At which share of O replaced by S does the refractive index of LaCO (C2/m) come to 2.41? The tolerance is 0.02. Runs are done with r2SCAN in the unnamed code. The choice is limited to 0, 25, 50, 75 and 100 %. Runs at other settings are not possible.

Starting point: 25 %. Result: 2.14. Below target. With one point the trend is unknown, so 0 % is tried next. Result: 2.08. The value moved away from the target. 75 %, on the other side, gives 2.31.

The value moved toward the target but did not reach it. 100 %, further on, gives 2.42. The value is within the tolerance. The target was 2.41. Runs made: four runs. Interpolation between the runs puts exactly 2.41 at about 97.7 %.